Searching crystals that contain nitrogen for a target formation energy

We search 10 crystals that contain nitrogen for one with a formation energy of -0.5534 eV/atom, within 0.0600 eV/atom, and calculate each candidate in turn with rev-vdW-DF2 in Quantum ESPRESSO. The following table gives the mean nearest-neighbour distance of the candidates, taken from earlier calculations.

```
candidate         mean nearest-neighbour distance (Å)
BN (WC type)                                     1.81
ScBN2 (R3m)                                      1.71
BSbN2 (P3m1)                                     1.82
ScB2N3 (R-3c)                                    1.56
AlBAsN (Amm2)                                    1.68
B6PN5 (R32)                                      1.50
AlB3N4 (C2/m)                                    1.48
AlB3N4 (P-6m2)                                   1.57
Ta4WN4Cl4 (P3m1)                                 2.21
GaBSbN (P3m1)                                    2.19
```

Earlier results for crystals that contain nitrogen suggest a rule of thumb. If the mean nearest-neighbour distance is larger, the formation energy is mostly higher as well, and this steers the search. We start with ScB2N3, which gives -1.1443 eV/atom. The result is too low. Next comes BN, whose mean nearest-neighbour distance is larger at 1.81 Å, and it yields 1.1613 eV/atom. A straight line through the last two results puts the target at a mean nearest-neighbour distance of about 1.62 Å. Of the crystals left, AlB3N4 (P-6m2) comes nearest, with 1.57 Å. It gives -0.6611 eV/atom. This is too low, so we move to a crystal with a larger mean nearest-neighbour distance: AlBAsN, with 1.68 Å. It gives -0.5446 eV/atom. That makes this crystal the one we want, and we stop here.